# Searching crystals that contain cadmium for a given elastic constant C12

We seek, among 11 crystals that contain cadmium, one with an elastic constant C12 of 53 GPa (tolerance 4 GPa). Candidates are calculated one by one with SevenNet-0 in SevenNet. The following table lists the volume per atom for each candidate, taken from earlier calculations.

| candidate | volume per atom (Å³) |
|---|---|
| CdO (zinc blende) | 17.05 |
| CdGeP2 (I-42d) | 23.19 |
| Cd8Te4SeS3 (P3m1) | 31.60 |
| Mg2Zn3Cd3O8 (P3m1) | 14.01 |
| Cd2GeSnO6 (R3) | 12.71 |
| ZnCdO2 (R3m) | 14.62 |
| Cd3PbSe4 (R3m) | 32.08 |
| MgCdSn2O6 (R3) | 12.52 |
| Al3GaCd4As4S4 (R3m) | 24.47 |
| Cd2AsBr (P3m1) | 33.45 |
| Mg6CdO7 (I4/mmm) | 10.42 |

Earlier results for crystals that contain cadmium show that those with a larger volume per atom mostly have a lower elastic constant C12. This guides the choice.

Candidate 1 is Cd2GeSnO6, with an elastic constant C12 of 130 GPa. The value is too high. Moving to a larger volume per atom, Cd8Te4SeS3 (31.60 Å³) gives 32 GPa. The result is too low, so a crystal with a smaller volume per atom comes next: Al3GaCd4As4S4, with a volume per atom of 24.47 Å³. It gives 36 GPa. Too low, so CdGeP2 is tried next, with its smaller volume per atom of 23.19 Å³. Result: 52 GPa. The result agrees with the target of 53 GPa within the tolerance, so this is the crystal sought.